# Finding the biaxial strain in the (111) plane that gives Cs2AgSbCl6 (Fm-3m) a chosen minimum direct gap

For Cs2AgSbCl6 (Fm-3m), the minimum direct gap depends on the biaxial strain in the (111) plane. The search seeks a minimum direct gap of 2.266 eV, within 0.004 eV. The calculations use SIESTA with WC. Calculations are available only at 0, +1.2, +2.4 and +3.6 %.

The search starts at 0 %. This gives 2.274 eV. A result that is too high at an extreme setting leaves settings on one side only. The search therefore continued with +1.2 %. This run gave 2.264 eV. This is close enough to the target. The search took two runs in all. Exactly 2.266 eV would lie at about +0.96 %, interpolated between the runs.